At which pressure does the lattice parameter c of Ga3Ag3Sn2 (Pmm2) come to 5.899 Å, within 0.040 Å? Calculations with PET-OMat-S in UPET answer this. Runs are available only at the following settings: 0, 0.5, 1 and 2 GPa.

The first calculation is done at 0 GPa and comes out at 6.095 Å. Going to 1 GPa is the natural next step, because the value is too high and pressure usually shortens the lattice parameters. The run at 1 GPa gives 5.981 Å. A linear estimate from the last two runs points to about 1.72 GPa. The run is made at 2 GPa, the nearest available setting, and yields 5.780 Å. No setting meets the tolerance. The target of 5.899 Å lies between the results for 1 GPa and 2 GPa, but neither is close enough. The closest is 1 GPa, with 5.981 Å. A straight line between the two results reaches 5.899 Å at about 1.41 GPa.